### Finding the biaxial strain in the (100) plane at which GeO2 (rutile) has a desired band gap

To establish the biaxial strain in the (100) plane at which the band gap of GeO2 (rutile) equaled 1.13 eV to within 0.02 eV, a series of PBE calculations was run in VASP. Only the settings 0, +0.8, +1.6 and +2.4 % were available for the calculations.

We started at 0 % and obtained 1.17 eV.

An extreme setting was used first, and its result was too high. This left settings on one side only. Of these, +0.8 % was calculated next, with a result of 1.05 eV.

Between 0 % and +0.8 %, two adjacent settings, the result crossed the target of 1.13 eV without either value falling within the tolerance. The nearest result, 1.17 eV, was obtained with 0 %. By linear interpolation, the target corresponded to about +0.27 %.